**Target effective hole mass of HfSnSe3S (P3m1) and the corresponding biaxial strain in the (0001) plane**

Calculations with r2SCAN+D3(BJ) in VASP 6.6.1 were used to find the biaxial strain in the (0001) plane at which HfSnSe3S (P3m1) attains an effective hole mass of 0.286 mₑ, within 0.003 mₑ. Calculations can be performed only at the following settings: -2, -1, 0, +1 and +2 %.

Initially, a value of 0.297 mₑ was obtained at 0 %. The result exceeds the target. Since one run cannot indicate the direction, a further run was made at −2 %, which yielded 0.279 mₑ. A straight line through the last two runs reaches the target at about −1.2 %. The nearest available setting, −1 %, gave 0.287 mₑ. This lies within the tolerance, and the search was ended after three runs.